The goal is to find, among 11 crystals that contain platinum, one with a density of states near the Fermi level of 1.2 states/eV per atom ± 0.1 states/eV per atom. Each candidate is calculated with SCAN+rVV10 in VASP. The mean atomic mass is available for each candidate beforehand:

| candidate | mean atomic mass (u) |
|---|---|
| PtRu (P4/mmm) | 148.1 |
| Pt2Si (I4/mmm) | 139.4 |
| Al2Pt (antifluorite) | 83.0 |
| AlPt (P4/mmm) | 111.0 |
| FePt (P4/mmm) | 125.5 |
| CoPt (P4/mmm) | 127.0 |
| Pt2Rh (I4/mmm) | 164.4 |
| PdPt2 (I4/mmm) | 165.5 |
| AuPt2 (I4/mmm) | 195.7 |
| FeNiPt2 (P2/m) | 126.2 |
| MnPt3 (Cu3Au type) | 160.0 |

Among crystals that contain platinum, a higher mean atomic mass has mostly gone with a higher density of states near the Fermi level in earlier results. The search uses this to pick candidates.

We start with FeNiPt2. Its density of states near the Fermi level comes out as 0.6 states/eV per atom. Below the target, so the search turns to a higher mean atomic mass. MnPt3, at 160.0 u, yields 0.6 states/eV per atom. Too low. The next candidate, AuPt2, has a higher mean atomic mass of 195.7 u and gives 1.1 states/eV per atom. This crystal matches the target of 1.2 states/eV per atom, and the search ends after three runs.